# The biaxial strain in the (001) plane at which Nb (bcc) attains a prescribed mean nearest-neighbour distance

The aim is to find the biaxial strain in the (001) plane at which the mean nearest-neighbour distance of Nb (bcc) reaches 2.874 Å within 0.001 Å. Each run uses optB88-vdW in CP2K. Only the settings -1, 0, +1 and +2 % are available for calculation.

The search starts at -1 %, which gives 2.867 Å. The last result was too low. The relevant physical fact is that stretching a crystal usually moves its atoms apart. Accordingly, +1 % was chosen next. This run gave 2.882 Å.

A linear estimate from the last two runs places the target near -0.1 %. The run at 0 %, the nearest available setting, gives 2.874 Å. At 0 %, the result of 2.874 Å meets the target. This required three runs.

The runs described above are summarized below in the order in which they were performed.

```
strain (%)  mean nearest-neighbour distance (Å)
-1                                        2.867
1                                         2.882
0                                         2.874
```